# Finding the strain along [001] under uniaxial stress at which Si3N4 (I-43d) reaches a set mean nearest-neighbour distance

The task is to find the strain along [001] under uniaxial stress at which Si3N4 (I-43d) has a mean nearest-neighbour distance of 1.7569 Å, within 0.0004 Å. The runs use PBE in ABINIT 10.8.3. The setting must be one of -3, -1.5, 0, +1.5 and +3 %, as no other runs are possible.

To begin, −1.5 % is tried, giving 1.7526 Å.

Next step: 0 %, chosen because the value is too low and stretching a crystal usually moves its atoms apart. This run gives 1.7561 Å.

Right direction, too short a step: +3 % is tried next and gives 1.7582 Å.

Next comes +1.5 %, the available setting nearest to +1.1 %, where a straight line through the last two runs reaches the target. It gives 1.7571 Å.

That result is close enough to the target of 1.7569 Å, and the search stops after four runs.